The question addressed here is which of 10 crystals that contain manganese has an elastic constant C12 of 35 GPa, within 5 GPa. The elastic constant C12 is calculated with MACE-MPA-0 in MACE for one candidate at a time. Earlier calculations have already provided the volume per atom for every candidate, and these values are collected below.

| candidate | volume per atom (Å³) |
|---|---|
| V3Mn3Ga2N2 (P-4m2) | 11.959 |
| Mn6PtIr (P-6m2) | 12.123 |
| MnFe2 (P-3m1) | 11.256 |
| MnWAs (P4/nmm) | 14.203 |
| MnB2 (P6/mmm) | 7.145 |
| TiMnSb2 (P-3m1) | 21.084 |
| MnFeNi2 (I-4m2) | 11.640 |
| Mn6Fe3Si2Ge (P-3m1) | 11.457 |
| KMnF3 (cubic perovskite) | 15.643 |
| MnCoNi9Pt (P4mm) | 11.562 |

The choice of candidates is guided by earlier results for crystals that contain manganese, in which the elastic constant C12 is mostly lower where the volume per atom is larger. Starting with Mn6Fe3Si2Ge, the calculation gives an elastic constant C12 of 69 GPa. The result lies above the target, so the next candidate should have a larger volume per atom. This is MnWAs, whose volume per atom is 14.203 Å³, and it yields 113 GPa. This result for MnWAs departs from the expected trend and moves away from the target, a sign that other factors besides the volume per atom play a part. The search is therefore continued. Because the value exceeds the target, TiMnSb2 is tried next, since its volume per atom of 21.084 Å³ is larger. It returns 25 GPa. The result lies below the target, so the next candidate should have a smaller volume per atom. This is KMnF3, whose volume per atom is 15.643 Å³, and it yields 35 GPa. This crystal is therefore the one that was sought, and the search ends here.